Task: find the pressure at which the lattice parameter a of CoRhAs (P-62m) reaches 6.3332 Å, within 0.0020 Å. Calculations with MACE-MPA-0 in MACE 0.3.16 answer this. The available settings are 0, 2, 4 and 6 GPa, and nothing in between can be run.

Starting at 6 GPa yields 6.3228 Å. Because pressure usually shortens the lattice parameters, a value that is too low calls for a move toward 4 GPa. There the result is 6.3334 Å. That is within the tolerance of the target, so the search ends. For exactly 6.3332 Å, interpolation between runs gives about 4.04 GPa.